For AlInO3 (R3c), the biaxial strain in the (0001) plane is varied until the calculated minimum direct gap equals 2.153 eV within 0.010 eV. All runs use PBE in VASP 6.6.1. Calculations are available only at the following settings: 0, +0.5, +1 and +1.5 %.

A first calculation at +0.5 % yields 2.230 eV.

The value is too high, and one run alone does not indicate the direction of change. A second run at 0 % gives 2.279 eV.

Using a linear estimate from the last two runs, the target lies at about +1.29 %. The nearest available setting, +1.5 %, gives 2.125 eV.

Drawing a straight line through the two most recent results gives an estimate of about +1.23 %. At +1 %, the nearest setting available, the value is 2.179 eV.

The target of 2.153 eV lies between the results for the neighbouring settings +1 % and +1.5 %, but neither result is within the tolerance. The closest is +1 %, with 2.179 eV. A straight line between the two results reaches the target at about +1.24 %.